For 13 crystals that contain aluminium, the band gap is not yet known. The crystal that reaches 1.2 eV, within 0.2 eV, is located by calculating the candidates successively with r2SCAN in VASP. Before these calculations, the structures were relaxed with a different method, PBE. The following table gives the mean atomic mass of every candidate, which is available beforehand:

```
candidate     structure  mean atomic mass (u)
AlGa5N6            P31m                    38
Al7Sb4P3           Imm2                    55
LaAlAu3Si          P2/m                   131
AlCu          CsCl type                    45
Sc5AlN6            P31m                    28
AlGa2AsP2          P3m1                    51
Hf4NbAlC6            C2                    75
Al2GaN3              R3                    28
AlGaInAs3            Cm                    73
AlGa2InCu2O8         Pm                    38
Ti4AlInO2         P-6m2                    46
SrHfAl2O6           R32                    42
RbAlSiO4           P6_3                    29
```

The selection is guided by a trend found earlier for crystals that contain aluminium: those with a higher mean atomic mass tend to have a smaller band gap. The first candidate is AlGa5N6, for which the band gap comes out as 2.5 eV. Being too high, this result points to a crystal with a higher mean atomic mass. The choice falls on Al7Sb4P3 (55 u), which yields 1.0 eV. Since this result is within the tolerance, the crystal in question is the one looked for.